Among 11 crystals of space group Cm that contain nitrogen, a crystal with a maximum zone-centre phonon frequency without LO shift of 710.6 cm⁻¹ (tolerance 30.0 cm⁻¹) is sought. Candidates are calculated one after the other with PET-OMAD-S using UPET 0.3.1.

The candidates are listed below together with their known mean atomic mass.

| candidate | mean atomic mass (u) |
|---|---|
| Al2GaPN2 | 30 |
| InB5As3N3 | 36 |
| AlB5As2N4 | 24 |
| MgAl4SnN6 | 28 |
| TaNbCN | 75 |
| AlB5As3N3 | 29 |
| Nb3V3CN5 | 43 |
| Y2AlGa3N6 | 42 |
| GaB5As3N3 | 33 |
| ZrHf2TiN4 | 69 |
| Ti2Nb2MoN5 | 45 |

Earlier results for crystals of space group Cm that contain nitrogen show that a higher mean atomic mass mostly goes with a lower maximum zone-centre phonon frequency without LO shift. This is used to guide the choice of candidates. For AlB5As3N3, the first candidate, a maximum zone-centre phonon frequency without LO shift of 905.3 cm⁻¹ is calculated. As the value lies above the target, Y2AlGa3N6 is selected, having a higher mean atomic mass of 42 u. It gives 707.5 cm⁻¹. Y2AlGa3N6 meets the target with 707.5 cm⁻¹, after two runs.